The biaxial strain in the (100) plane at which Ag3Sb (Pmm2) has the wanted strain normal to the plane

Which biaxial strain in the (100) plane puts the strain normal to the plane of Ag3Sb (Pmm2) at -1.057 %, within 0.300 %? Calculations with PBE in Quantum ESPRESSO settle it. Runs are only available at -2, -1, +1 and +2 %.

The first run, at -2 %, gives 3.414 %. A crystal that is stretched in a plane usually gets thinner across it. With the current value too high, that points to -1 %, and the run there gives 1.351 %. The last two runs, joined by a straight line, put the target near +0.2 %. The closest available, +1 %, gives -1.114 %. Close enough to -1.057 %, so that ends the search after three runs.

The table lists every run from above in the order it was made.

```
strain (%),normal strain (%)
-2,3.414
-1,1.351
1,-1.114
```